This section identifies which of 12 films that contain lithium reaches a density of states near the Fermi level of 0.53 states/eV per atom to within 0.05 states/eV per atom. Each candidate is calculated in turn with LDA in VASP. The following table lists the mean nearest-neighbour distance of the candidates, taken from earlier calculations.

```
candidate         crystal structure                     film  mean nearest-neighbour distance (Å)
Li3Ag2(11-20)                     –   8 Å, Ag at the surface                               2.5456
Li3Y2(11-20)                      –    8 Å, Y at the surface                               3.0144
Li3Sc2(11-20)                     –   8 Å, Sc at the surface                               2.9581
Li3AlFeCoO6(010)                  –   8 Å, Fe at the surface                               1.8851
LiHg3(0001)                P6_3/mmc                    7.1 Å                               3.0089
Li3AlCoNiO6(010)                  –   8 Å, Ni at the surface                               1.8841
LiCu2Sn(10-10)             P6_3/mmc                    3.6 Å                               2.4300
LiLuMg6(111)                      –  10 Å, Li at the surface                               3.0531
Li2CuO2(010)                   Immm                    5.4 Å                               1.8673
Li3AlMo2O6(100)                C2/m                   13.5 Å                               1.9321
LiMg2Sn(010)                     Cm                    6.5 Å                               2.9142
LiInO(110)                   P4/mmm                    6.2 Å                               2.0768
```

Earlier results for films that contain lithium show that those with a larger mean nearest-neighbour distance mostly have a higher density of states near the Fermi level. This guides the choice of candidates. We start with Li2CuO2(010), which gives 0.19 states/eV per atom. To raise the result, we select Li3AlMo2O6(100), with a larger mean nearest-neighbour distance of 1.9321 Å. Its value is 0.25 states/eV per atom. Being below the target, the result calls for a larger mean nearest-neighbour distance. The next candidate, LiInO(110) at 2.0768 Å, gives 0.18 states/eV per atom. The result for LiInO(110) moved away from the target, against the rule of thumb, so the mean nearest-neighbour distance is not the only factor. The search continues. To raise the result, we select LiCu2Sn(10-10), with a larger mean nearest-neighbour distance of 2.4300 Å. Its value is 0.41 states/eV per atom. From the last two results, a linear estimate suggests a mean nearest-neighbour distance of about 2.6143 Å. Among the remaining crystals, Li3Ag2(11-20) (2.5456 Å) is closest, and its value is 0.35 states/eV per atom. Against the rule of thumb, Li3Ag2(11-20) leads away from the target, indicating that the mean nearest-neighbour distance alone does not decide the result. We continue the search. Since the result falls short of the target, the next candidate has a larger mean nearest-neighbour distance. This is LiMg2Sn(010) (2.9142 Å), which gives 0.52 states/eV per atom. This crystal is therefore the one sought, found after six runs.